Locating a required density among crystals that contain titanium

Among 13 crystals that contain titanium, one is sought whose density lies within 0.200 g/cm³ of 5.537 g/cm³. Each candidate is calculated in turn with PBE in VASP 6.6.1. For each candidate the mean atomic mass is known in advance. The table gives these values.

```
candidate           mean atomic mass (u)
Ce3TiO8 (P4/mmm)                      50
TiMn2SnO6 (R3)                        37
TiWGe (P-62m)                        101
Ti3Al5 (P4/mmm)                       35
TiCo2 (P6_3/mmc)                      55
Li2TiTeO6 (Pmm2)                      29
Ti2VSi6 (Fmmm)                        35
Zr2TiSnS8 (C2/c)                      50
TiMoBi2O8 (C2)                        57
Ti4GeC3 (P-43m)                       38
Ti3CN2 (P-3m1)                        31
Zr2HfTiSe8 (P-4m2)                    87
La2TiO5 (Pnma)                        51
```

The choice is guided by earlier results for crystals that contain titanium: in most of them, a higher mean atomic mass is accompanied by a higher density.

First to be calculated is Ti2VSi6, with 4.205 g/cm³. This is too low, so a crystal with a higher mean atomic mass is taken next: Zr2TiSnS8, with 50 u. It gives 3.601 g/cm³. Zr2TiSnS8 does not follow the working rule: its result lies further from the target. The mean atomic mass cannot be the whole story, so the search proceeds. Since the value lies below the target, TiMoBi2O8 is chosen for its higher mean atomic mass of 57 u. Its result is 7.060 g/cm³. A straight line through the last two results puts the target at a mean atomic mass of about 54 u. Of the remaining candidates, TiCo2 (55 u) comes nearest, and it gives 7.497 g/cm³. The outcome for TiCo2 runs counter to the expected tendency. Clearly more than the mean atomic mass matters here. The search is continued. Since the value lies above the target, La2TiO5 is chosen for its lower mean atomic mass of 51 u. Its result is 5.367 g/cm³. The crystal sought has thus been found, and the search is complete.